At what thickness of a film with (001) faces does the electron affinity of In2WO6 (P4_2/mnm) come to 3.736 eV, within a tolerance of 0.040 eV? Calculations with HSE06 in the unnamed code are used to find out. Before these calculations, each structure was relaxed with PBE. For this question the available runs cover 4.8, 9.6, 14.5 and 19.3 Å only.

The opening run is made at 19.3 Å and comes out at 2.914 eV. The opening run sat at the end of the available range and fell short of the target. Only one direction is left to try, so 9.6 Å follows, with a result of 2.965 eV. The direction is right but the distance too short. At 4.8 Å, further along, the value comes out at 3.708 eV. The answer is therefore 4.8 Å, with a value of 3.708 eV, reached in three runs.